## BN (wurtzite): strain normal to the plane against biaxial strain in the (11-20) plane

This search varies the biaxial strain in the (11-20) plane for BN (wurtzite). The target is a strain normal to the plane of -0.16 %, give or take 0.04 %. The calculations use PET-OMAD-S in UPET. We can run at -1.6, -0.8, +0.8 and +1.6 %. No other settings are possible.

The search begins with a run at +1.6 %, which gives -0.36 %. The value so far is too low. We know that a crystal that is stretched in a plane usually gets thinner across it. This points to -0.8 % as the next setting. It gives 0.20 %. A linear estimate from the last two runs points to about +0.74 %. We run at +0.8 %, the closest setting available. The result is -0.19 %. This result meets the target. The search stops after three runs.